## The volume per atom of AlRu (CsCl type) as a function of pressure

Calculations with PBE, done in GPAW, are used to find the pressure at which the volume per atom of AlRu (CsCl type) comes to 12.876 Å³, within a tolerance of 0.030 Å³. For reference, the available settings are 0, 3, 6 and 12 GPa, and no others.

The search starts at 0 GPa, with a result of 13.594 Å³. So far the result is too high, and pressure lowers the volume per atom. The search therefore continues with 6 GPa, and the value becomes 13.219 Å³.

A straight line through the last two runs reaches the target at about 11.5 GPa. The nearest available setting is 12 GPa, which gives 12.895 Å³. With this, the target of 12.876 Å³ is reached within the tolerance, and no further runs are needed.